Here is how I searched 11 crystals that contain nickel for a maximum zone-centre phonon frequency without LO shift of 242.56 cm⁻¹, to within 4.00 cm⁻¹. Each candidate was calculated separately with PBEsol in VASP 6.6.1.

Earlier calculations give the volume per atom for each candidate, as follows:

| candidate | structure | volume per atom (Å³) |
|---|---|---|
| Ni3Pb2Se2 | R-3m | 18.22 |
| AlNi3 | Cu3Au type | 10.89 |
| CoNiMo2 | Pmmm | 12.61 |
| Ni2BiAs | P-6m2 | 16.41 |
| NiCu2Ag | P4/mmm | 12.41 |
| MnNiSb | half-Heusler | 16.43 |
| NiO | rock salt | 8.69 |
| NiRuSiGe | P4mm | 12.40 |
| In2Ni | I4/mcm | 18.09 |
| CoNiPt | P3m1 | 12.28 |
| CoNiSi | half-Heusler | 12.34 |

For crystals that contain nickel, previous results suggest that a larger volume per atom tends to mean a lower maximum zone-centre phonon frequency without LO shift, and I picked candidates accordingly.

First up was NiCu2Ag, at 246.92 cm⁻¹. The result exceeded the target, and a candidate with a larger volume per atom was chosen, CoNiMo2 at 12.61 Å³. This gave 256.78 cm⁻¹. CoNiMo2 went the wrong way, contrary to what I expected from its volume per atom. So volume per atom is only part of the picture, and I continued. Since the result was above the target, I moved to a larger volume per atom and tried Ni2BiAs (16.41 Å³), which gave 264.54 cm⁻¹. This didn't follow the rule: Ni2BiAs took me further from the target. Evidently volume per atom doesn't decide everything, so I continued. Since that is too high, we pick a crystal with a larger volume per atom, namely In2Ni at 18.09 Å³. It gives 208.97 cm⁻¹. From a linear estimate based on the last two results, the target should be near a volume per atom of 17.07 Å³. The closest remaining candidate is MnNiSb, at 16.43 Å³, which gave 241.55 cm⁻¹. That makes this the crystal I was after, matching 242.56 cm⁻¹ closely enough.